Calculations with PBEsol in VASP 6.6.1 are used to answer one question: at which strain along [001] under uniaxial stress does Au2O3 (Fdd2) reach a density of 11.112 g/cm³, within 0.006 g/cm³? The choice is restricted. Runs are possible at 0, +0.8, +1.6 and +2.4 %, and not at values in between.

The first run, at 0 %, gives 11.191 g/cm³. Here the result is too high. Since stretching a crystal usually lowers its density, we can tell where to look rather than guess. The next run uses +0.8 %, and it yields 11.150 g/cm³. The last two runs define a straight line. It meets the target at about +1.54 %, so we take the nearest setting, +1.6 %. The result is 11.109 g/cm³. This meets the target of 11.112 g/cm³ within the tolerance. The search took three runs.